Finding a crystal with a wanted transverse speed of sound among crystals of space group Immm

Which of 11 crystals of space group Immm has a transverse speed of sound of 2.742 km/s, within 0.070 km/s? We calculate the transverse speed of sound for one candidate at a time with PET-OMat-S in UPET 0.3.1.

Each candidate's volume per atom, taken from earlier calculations:

```
candidate  volume per atom (Å³)
Hf3CN2                     12.0
Ti2MoN3                     9.8
Zr4CrN5                    11.6
Na5Br2Cl3                  24.9
Zr3Ti2N5                   11.2
Mg2VO3                     10.1
NbCr4N5                     9.3
Co2IrSi6                   13.8
Mg3Te2Se                   24.7
ReW3                       15.9
Fe3Co                      11.5
```

Earlier results for crystals of space group Immm link the two properties: a larger volume per atom usually means a lower transverse speed of sound. We use this to choose.

1. Starting with Mg2VO3, we obtain 5.164 km/s.
2. The result exceeds the target, so a larger volume per atom is needed. Na5Br2Cl3 has 24.9 Å³ and gives 2.257 km/s.
3. That is too low. So we take a crystal with a smaller volume per atom: Mg3Te2Se, at 24.7 Å³. It gives 2.709 km/s.

So this crystal is the one. The search took three runs.